Dependence of the density of Nb4AlN5 (C2/m) on biaxial strain in the (100) plane

The biaxial strain in the (100) plane at which the density of Nb4AlN5 (C2/m) reaches 7.52 g/cm³, within 0.01 g/cm³, is sought by calculations with r2SCAN in the unnamed plane-wave code. Runs are restricted to -3, -2, -1 and 0 %.

A value of 7.58 g/cm³ results from the initial run at -1 %.

Because stretching a crystal usually lowers its density, and the value so far is too high, the search was moved to 0 %. A value of 7.52 g/cm³ was found. This lies within the tolerance of the target, and the search is stopped here.